For CdPbS2 (P4/mmm), the question is which pressure gives a lattice parameter a of 4.0401 Å within 0.0060 Å. It is answered with PBE calculations, run in GPAW 26.7.0. The choice is limited to 0, 1.5, 3 and 6 GPa, since these are the only settings at which runs can be made.

Starting at 0 GPa, the calculation gives 4.0765 Å.

It is known that pressure usually shortens the lattice parameters. As the value obtained so far is too high, the search moves to 3 GPa, and the result there is 4.0139 Å.

The last two results, joined by a straight line, reach the target at about 1.7 GPa. A run at 1.5 GPa, the nearest setting, gives 4.0435 Å.

The target, 4.0401 Å, is reached within the tolerance, so the search ends.

For reference, all of these runs are collected in the following table in the order they were carried out.

| pressure (GPa) | a (Å) |
|---|---|
| 0 | 4.0765 |
| 3 | 4.0139 |
| 1.5 | 4.0435 |